The task is to find, among 12 crystals that contain boron, a crystal with a mean nearest-neighbour distance of 1.918 Å within 0.020 Å. We use PBEsol in the unnamed plane-wave code and treat the candidates one by one. We know the mean atomic mass of all candidates in advance, as the table below shows.

```
candidate   structure  mean atomic mass (u)
Ni2BC            Amm2                    35
LiAgB2O4          I-4                    25
ZrCo3B2        P6/mmm                    48
ScB2N3           C2/m                    18
Co4BC            Fdd2                    43
Fe2B           I4/mcm                    41
Mg2NiIr5B2     P4/mbm                   109
Al2InB3As6         Cm                    54
MnCrB2           P2/c                    32
K2InBO4         F-43m                    33
VB2            P6/mmm                    24
LaRh3B          Pm-3m                    92
```

For crystals that contain boron, previous results indicate that mean atomic mass and mean nearest-neighbour distance mostly rise together, so that a higher mean atomic mass points to a larger mean nearest-neighbour distance. This serves as a guide in the search.

1. We begin with ScB2N3, which gives 1.564 Å.
2. This result is too low, so we turn to a crystal with a higher mean atomic mass: Al2InB3As6, whose mean atomic mass is 54 u. It gives 2.187 Å.
3. We are above the target and move to VB2, whose mean atomic mass of 24 u is lower. This gives 1.907 Å.

Here the result agrees with the target of 1.918 Å, which identifies this crystal as the one sought.